Which of 11 crystals of space group Pmm2 has a minimum direct gap of 0.478 eV, within 0.100 eV? We calculate the minimum direct gap one candidate at a time with PBEsol in VASP.

The table below lists the formation energy for each candidate, taken from earlier calculations.

| candidate | formation energy (eV/atom) |
|---|---|
| AuSn2PO6 | -1.06 |
| NaLaHf2O6 | -3.36 |
| LiZr2AlO6 | -2.89 |
| Ca2NbBiO6 | -2.42 |
| Cs2Pb2H3Br3 | -0.65 |
| Mg3HgSe2S2 | -1.02 |
| ScNbPb2O6 | -2.38 |
| LiHf2AlO6 | -2.96 |
| LiTi2AlO6 | -2.76 |
| Al8SbAs6P | -0.39 |
| Cd8Te7Se | -0.40 |

Among crystals of space group Pmm2, a higher formation energy mostly goes with a smaller minimum direct gap, according to earlier results. This guides our choice of candidates.

1. The first candidate is ScNbPb2O6, and its minimum direct gap comes out as 2.316 eV.
2. Since the value is too high, we choose Cd8Te7Se, with a higher formation energy of -0.40 eV/atom, and obtain 0.520 eV.

With this the target 0.478 eV is reached, and this crystal is our answer. The search uses two runs.